Target band gap in crystals of space group I-42d

The aim is to find which of 11 crystals of space group I-42d has a band gap of 1.45 eV, within 0.10 eV. The band gap is calculated for one candidate at a time with PBEsol in GPAW with local orbitals. Geometries come from a prior relaxation with r2SCAN. Each candidate's mean atomic mass is known beforehand and is given in the table below.

\begin{tabular}{lr}
\hline
candidate & mean atomic mass (u) \\
\hline
Be2SeS & 32.3 \\
InCuSe2 & 84.1 \\
BeSiN2 & 16.3 \\
GePbP2 & 85.4 \\
GeSnP2 & 63.3 \\
InCuTe2 & 108.4 \\
CuGeP2 & 49.5 \\
CdGeP2 & 61.7 \\
CuInS2 & 60.6 \\
GaCuTe2 & 97.1 \\
NaInS2 & 50.5 \\
\hline
\end{tabular}

The candidates are crystals of space group I-42d. For such crystals of space group I-42d, earlier results link a higher mean atomic mass with a smaller band gap in most cases. The choice relies on this link.

The search starts with GeSnP2, which gives 0.00 eV. To bring the value up, Be2SeS is calculated next, with a lower mean atomic mass of 32.3 u. It yields 3.68 eV. Fitting a straight line to the last two points gives a target mean atomic mass near 51.1 u. NaInS2, with 50.5 u, is the nearest candidate left and gives 1.95 eV. On a linear estimate, the target corresponds to a mean atomic mass of about 55.8 u. Among the candidates not yet tried, CuInS2 is closest with 60.6 u. Its result is 0.00 eV. No remaining candidate has a mean atomic mass between 50.5 u and 60.6 u, which is where the results and the search rule place the wanted crystal. The search therefore ends without a match after four runs. Of the crystals computed, NaInS2 came closest, with 1.95 eV.